# Hafnium-doped crystals that contain silicon with a chosen change in volume per atom

Which of these 14 hafnium-doped crystals that contain silicon has a change in volume per atom of 2.0 %, within 0.1 %? Each candidate is calculated in turn, with PBEsol in the unnamed plane-wave code.

Each candidate has a known distance to the site's neighbours from earlier work. The values are these:

| candidate | crystal structure | defect | mean distance to neighbours (Å) |
|---|---|---|---|
| Y5Si3 | P6_3/mcm | Hf-doped, cell of 32 atoms | 2.9361 |
| ScCuSi | P-62m | Hf-doped, cell of 27 atoms | 2.9663 |
| ZrNi2Si2 | I4/mmm | Hf-doped, cell of 25 atoms | 2.9577 |
| Ti3VSi4 | Pmmm | Hf-doped, cell of 32 atoms | 2.7875 |
| ZrReSi | P-62m | Hf-doped, cell of 27 atoms | 2.8473 |
| W3MoSi8 | P2/m | Hf-doped, cell of 24 atoms | 2.6519 |
| ThCr2Si2 | I4/mmm | Hf-doped, cell of 25 atoms | 3.1345 |
| NiSi2 | fluorite | Hf-doped, cell of 24 atoms | 2.6034 |
| TiSiC2 | R3m | Hf-doped, −1% biaxial strain in the (0001) plane, cell of 64 atoms | 2.1065 |
| Ti5Si3 | P6_3/mcm | Hf-doped, cell of 48 atoms | 2.6510 |
| Zr2PtIr3Si4 | P-4m2 | Hf-doped, cell of 30 atoms | 3.0980 |
| Ti3TaSi8 | Cm | Hf-doped, cell of 24 atoms | 2.7199 |
| YRu2Si2 | I4/mmm | Hf-doped, cell of 25 atoms | 3.1685 |
| TaW2Si6 | C2/m | Hf-doped, cell of 45 atoms | 2.6826 |

The choice rests on earlier results for hafnium-doped crystals that contain silicon. In these, the change in volume per atom mostly falls as the distance to the site's neighbours rises. Hf-doped Ti3VSi4 is calculated first. It gives 1.3 %. The value falls short. The choice moves to a smaller distance to the site's neighbours: Hf-doped TaW2Si6, at 2.6826 Å. It gives 0.6 %. For Hf-doped TaW2Si6 the value went the wrong way. The rule of thumb failed here. The distance to the site's neighbours is not the only factor. The search continues. Since the result is too low, the next candidate has a smaller distance to the site's neighbours. This is Hf-doped NiSi2, with 2.6034 Å. Its result: 5.3 %. The last two results define a straight line. It meets the target near a distance to the site's neighbours of 2.6590 Å. Closest left: Hf-doped W3MoSi8, at 2.6519 Å, giving 2.0 %. The result is within the tolerance. The search ends with this crystal.